Strain along [0001] under uniaxial stress as a means to set the mean nearest-neighbour distance of YSc (WC type)

For YSc (WC type), the mean nearest-neighbour distance is to reach 3.35 Å, within 0.01 Å. The strain along [0001] under uniaxial stress needed for this is found with PBEsol calculations in VASP. Runs are available only at -0.75, 0, +0.75 and +1.5 %.

The search starts at 0 %. This gives 3.32 Å. So far the value is too low. It is known that stretching a crystal usually moves its atoms apart. The search therefore moves to +0.75 %, which gives 3.33 Å. The last step went the right way, but not far enough. The next run is at +1.5 %, further on. It gives 3.35 Å. This meets the target of 3.35 Å within the tolerance. The search is complete.